Finding the strain along [001] under uniaxial stress at which SnAs (rock salt) reaches a target Fermi velocity

Target: a Fermi velocity of 14.880 ×10⁵ m/s ± 0.020 ×10⁵ m/s for SnAs (rock salt). Runs with r2SCAN in the unnamed plane-wave code vary the strain along [001] under uniaxial stress until the target is met. Runs are possible only at -1, 0, +1 and +2 %.

The first try uses 0 % and yields 15.259 ×10⁵ m/s. The value is too high. To learn which way it moves, we run at +1 % as well and obtain 15.137 ×10⁵ m/s. The direction is right, but the step is too short. At +2 %, the value becomes 14.892 ×10⁵ m/s. The value falls within the tolerance. No further run is needed.